Si3SnO8 (Cmmm): the share of O replaced by N for a given gap between filled and empty levels

The task is to find the share of O replaced by N at which Si3SnO8 (Cmmm) has a gap between filled and empty levels of 0.835 eV, within 0.030 eV. The calculations use PBE+D3 in CP2K. The crystal structures used here were relaxed beforehand with LDA. Runs are possible only at 0, 3.12, 6.25 and 12.5 %.

The search begins at 0 %, which gives 3.570 eV.

The first run used a setting at one end of the range. Its value was too high. Only settings on one side remain. The next run uses 3.12 %. It gives 0.832 eV.

This meets the target of 0.835 eV. The search took two runs.